## Selection by mean nearest-neighbour distance among crystals that contain selenium

This section searches 10 crystals that contain selenium for one whose mean nearest-neighbour distance is 2.48 Å, within 0.03 Å. Each candidate is calculated separately with HSE06 in the unnamed plane-wave code.

Known values of the mean atomic mass for all candidates are given in the table.

| candidate | structure | mean atomic mass (u) |
|---|---|---|
| Cu4SeO | P-43m | 58 |
| HfSe | WC type | 129 |
| Cu2GeSe2S | Cmc2_1 | 65 |
| SnPb6Se7 | R-3m | 137 |
| Cu8SeO3 | F-43m | 53 |
| In2AgBiSe2 | I-4m2 | 117 |
| AlGaSe5 | I-4 | 70 |
| Li2Ga2Se3S | C2 | 53 |
| Ga4Cu2P2SeS3 | C2 | 54 |
| InCoAgSe3 | Cm | 86 |

The choice was guided by a trend found in earlier results for crystals that contain selenium: where the mean atomic mass is higher, the mean nearest-neighbour distance is mostly larger as well.

The first calculation, for SnPb6Se7, yields a mean nearest-neighbour distance of 3.07 Å. To lower the result, a candidate with a lower mean atomic mass is selected: InCoAgSe3 (86 u), giving 2.50 Å. This crystal is therefore the one sought.